### Searching crystals that contain tin for a target band gap

The search covers 11 crystals that contain tin and looks for a band gap of 3.270 eV ± 0.080 eV. Each candidate gets its own HSEsol calculation in the unnamed plane-wave code. All structures were relaxed with rVV10 before these calculations.

The table gives the known mean atomic mass of each candidate.

| candidate | mean atomic mass (u) |
|---|---|
| TiSnSe2S2 (P3m1) | 65 |
| WSnSe2S2 (P3m1) | 87 |
| SnO (Pmn2_1) | 67 |
| TiSn3Se3S5 (P3m1) | 67 |
| Re2Sn2Te7Se (P3m1) | 132 |
| SnS2 (CdI2 type) | 61 |
| ReSnSe2S2 (Cm) | 88 |
| Sr2TiSnO6 (P4/mmm) | 44 |
| PtSn2Se3S3 (Cm) | 85 |
| GeSnTe4 (P-3m1) | 117 |
| VSnAs2Cl2 (P2/m) | 65 |

Earlier results for crystals that contain tin show a trend: as the mean atomic mass grows, the band gap mostly falls. This trend steers the choice of the next candidate.

The candidate VSnAs2Cl2 goes first and gives 0.000 eV. The result falls short of the target. We move to a lower mean atomic mass and pick Sr2TiSnO6 (44 u), which gives 3.286 eV. This is the crystal sought. The search takes two runs in all.